This section searches 13 crystals of space group C2 that contain oxygen for a band gap of 5.518 eV, with a tolerance of 0.070 eV. We compute the band gap of one candidate after another with HSE06@PBE in GPAW. We take the crystal structures from relaxations carried out beforehand with LDA.

For every candidate the mean atomic mass is already known. The table gives it.

```
candidate,mean atomic mass (u)
LaYTaNbO8,52.5
Si2GeO6,25.0
Si2SnO6,30.1
AlGaP2O8,23.9
Ca2MgCdSi4O12,26.1
TaGaO4,52.4
Li2TaNbO6,38.4
Si3GeO8,23.7
LaLuNb2O8,52.3
Si3SnO8,27.6
Si2CO6,18.2
ZrHf2Si2SnO12,45.3
LaYTa2O8,59.8
```

The choice of the next candidate follows a trend seen in earlier results for crystals of space group C2 that contain oxygen: a higher mean atomic mass mostly comes with a smaller band gap. A first calculation, for Li2TaNbO6, returns 5.688 eV. We are above the target and move to ZrHf2Si2SnO12, whose mean atomic mass of 45.3 u is higher. This gives 5.709 eV. Against the rule of thumb, the result for ZrHf2Si2SnO12 moves away from the target. The mean atomic mass is thus only part of the picture, and we go on. Since the result exceeds the target, the next candidate has a higher mean atomic mass. We take LaLuNb2O8 (52.3 u) and find 5.540 eV. This crystal matches the target 5.518 eV and ends the search after three runs.